Tuning the mean nearest-neighbour distance of SrLaCuO4 (I4mm) by biaxial strain in the (001) plane

Runs with PBEsol in VASP search for the biaxial strain in the (001) plane that brings the mean nearest-neighbour distance of SrLaCuO4 (I4mm) to 2.0973 Å, within 0.0010 Å. The available settings are -3, -1.5, 0, +1.5 and +3 %, and nothing in between can be run.

Run one: +3 %, giving 2.0866 Å.

Run one took an extreme setting and fell short. Settings on one side are all that is left. Trying +1.5 % gives 2.0879 Å.

Right direction, too short a step. Moving on to -1.5 % gives 2.0968 Å.

Close enough to 2.0973 Å. The search stops after three runs.